Target: a strain normal to the plane of -0.476 % ± 0.100 % for AlGa2N3 (P3m1). Setting varied: biaxial strain in the (10-10) plane. Method: PET-MAD-S 1.6 in UPET. Runs are available only at -1.6, -0.8, +0.8 and +1.6 %.

The first run, at -0.8 %, gives 0.496 %.
The last result is too high. Given that a crystal that is stretched in a plane usually gets thinner across it, the search continues with +1.6 %. The result there is -0.946 %.
The last two results, joined by a straight line, point to about +0.82 %. We run the nearest available setting, +0.8 %, and obtain -0.483 %.
The value falls inside the tolerance, and the search ends here.

The runs described above are summarized below in chronological order.

\begin{tabular}{lr}
\hline
strain (\%) & normal strain (\%) \\
\hline
-0.8 & 0.496 \\
1.6 & -0.946 \\
0.8 & -0.483 \\
\hline
\end{tabular}